### Screening crystals of space group R3m for a chosen value of the maximum zone-centre phonon frequency without LO shift

The task is to find, among 16 crystals of space group R3m, a crystal whose maximum zone-centre phonon frequency without LO shift is 274 cm⁻¹ to within 20 cm⁻¹. Candidates are computed one by one with PBEsol in the unnamed code. For reference, the table below lists the bulk modulus of every candidate, taken from earlier calculations.

```
candidate    bulk modulus (GPa)
KNaNb2O6                  143.0
Cd5Te2Se2S                 47.8
AlIn4As2P3                 65.0
Al3GaInP5                  81.6
CaMgSi2Ge2                 61.2
ScZnInO4                  155.8
MoSiC2                    223.7
Al4GaSb5                   53.4
ZnInAsSe                   57.6
ZnCd4Te3Se2                46.4
TaGeC2                    181.4
Hf2GeSn                    97.6
AlInAs2                    63.0
MgSnAsP                    50.2
AlIn6Sb4P3                 51.7
BaNiIr2                   109.1
```

The choice is guided by what earlier results show for crystals of space group R3m, namely that a higher bulk modulus mostly comes with a higher maximum zone-centre phonon frequency without LO shift.

Our first choice is CaMgSi2Ge2. Its maximum zone-centre phonon frequency without LO shift is 404 cm⁻¹.

That is too high, so next we take a crystal with a lower bulk modulus: ZnCd4Te3Se2, whose bulk modulus is 46.4 GPa. It gives 215 cm⁻¹.

The linear estimate from the last two results places the target near a bulk modulus of 51.0 GPa. The closest remaining candidate is AlIn6Sb4P3, at 51.7 GPa, which yields 316 cm⁻¹.

To bring the value down, we pick Cd5Te2Se2S, whose bulk modulus of 47.8 GPa is lower. This yields 267 cm⁻¹.

The search is therefore over: this crystal meets the requirement.